This search looks for the biaxial strain in the (0001) plane at which the band gap of CaMg2Sb2 (P-3m1) comes to 0.533 eV, within 0.020 eV. Each run uses LDA in SIESTA. Only the values -1.5, -0.75, 0, +0.75 and +1.5 % can be sampled in the calculations.

We start at 0 %. The result is 0.705 eV. This is too high. One run does not show which way to go, so a second run is made at +0.75 %. It gives 0.620 eV. From a straight line through the last two points, the target lies at about +1.52 %. The run at +1.5 % gives 0.540 eV. This result lies close enough to the target of 0.533 eV. The search stops after three runs.

For reference, every run is listed below in the order it was made.

\begin{tabular}{lr}
\hline
strain (\%) & band gap (eV) \\
\hline
0 & 0.705 \\
0.75 & 0.620 \\
1.5 & 0.540 \\
\hline
\end{tabular}